This study searches for the pressure that brings the electronic permittivity of NaBiS2 (R-3m) to 8.919, to within 0.010, using PBEsol calculations in the unnamed plane-wave code. Runs can be performed at 0, 1.5, 3 and 4.5 GPa, and at no settings in between.

Starting from 3 GPa, the first result is 8.822.

This is too low, and a single run does not show which direction to go, so a second run is made at 0 GPa. It gives 8.628.

A linear estimate from the last two results places the target near 4.5 GPa, so the next run is at 4.5 GPa, the closest available setting. It yields 8.918.

This meets the target of 8.919 within the tolerance, so the search stops after three runs.

The table below lists all runs described above, in the order in which they were made.

<table>
<tr><th>pressure (GPa)</th><th>electronic relative permittivity</th></tr>
<tr><td>3</td><td>8.822</td></tr>
<tr><td>0</td><td>8.628</td></tr>
<tr><td>4.5</td><td>8.918</td></tr>
</table>